Ta5VN6 (P-6): reaching a target lattice parameter a by varying the share of Ta replaced by Nb

The question here is at which share of Ta replaced by Nb the lattice parameter a of Ta5VN6 (P-6) comes to 5.112 Å, to within 0.004 Å. Calculations with MACE-MPA-0 in MACE are used to find it. The settings open to us are limited to 0, 20, 60, 80 and 100 %, so only these can be considered.

A first run at 80 % gives a value of 5.133 Å. The result exceeds the target, and we do not yet know which way to go. So we try 60 %, where the value is 5.113 Å. The result is within the tolerance of the target value, so no further runs are needed. In total the search took two runs.